### Which value of the biaxial strain in the (001) plane brings NbGa3 (I4/mmm) to the wanted density

The question was what biaxial strain in the (001) plane brings the density of NbGa3 (I4/mmm) to 8.31 g/cm³, give or take 0.02 g/cm³. I searched for the answer with PBEsol in the unnamed code. The settings available to me are -1.5, -0.75, 0, +0.75 and +1.5 %, and nothing in between.

I began with 0 %, which gave 8.12 g/cm³. The value so far was too low. Since stretching a crystal usually lowers its density, I knew which side to go to, and the next run at -0.75 % gave 8.22 g/cm³.

The last two runs, joined by a straight line, point to about -1.42 %. I went with -1.5 %, the closest I could do, which gave 8.32 g/cm³. This is close enough to 8.31 g/cm³, and the search ended with that run.

Here is the full list of runs, in the order I ran them.

| strain (%) | density (g/cm³) |
|---|---|
| 0 | 8.12 |
| -0.75 | 8.22 |
| -1.5 | 8.32 |